Using SevenNet 0.13.0 with SevenNet-0, I went through 11 crystals of four elements one at a time to find one with a shear modulus of 70.8 GPa, within 3.0 GPa.

Earlier calculations give the formation energy of every candidate, listed below.

\begin{tabular}{lrr}
\hline
candidate & structure & formation energy (eV/atom) \\
\hline
HfTi2CN2 & Imm2 & -1.5404 \\
CaCdSn2O6 & R3 & -1.8982 \\
Nb8Ni2SiSn & P422 & -0.1860 \\
Y3Sc2InN6 & Cm & -1.4536 \\
Y3Ga2Ir2Sb2 & C2/m & -0.8006 \\
BaAuSi2Ge & I4mm & -0.3897 \\
Cd4TeSeS2 & Amm2 & -0.5746 \\
ZrHfGe2O6 & R3m & -2.4978 \\
NaLi7HfO6 & P1 & -2.1603 \\
Mg4SiSnO8 & F-43m & -2.5015 \\
HfNbMoC & P-6m2 & -0.2705 \\
\hline
\end{tabular}

For crystals of four elements, previous results show the shear modulus is mostly lower where the formation energy is higher. We use this to pick the next candidate.

Candidate 1 is Cd4TeSeS2, with a shear modulus of 12.6 GPa. That's too low, so next is a crystal with a lower formation energy: CaCdSn2O6, at -1.8982 eV/atom. It gives 46.6 GPa. Too low. Going to a lower formation energy, I picked ZrHfGe2O6 (-2.4978 eV/atom), which gives 37.4 GPa. Against the rule of thumb, ZrHfGe2O6 moved away from the target. Formation energy is a guide, not the whole story. Since the value is too low, the next choice is Mg4SiSnO8, whose formation energy of -2.5015 eV/atom is lower. It yields 71.3 GPa. This result fits, so this crystal is the answer and the search ends.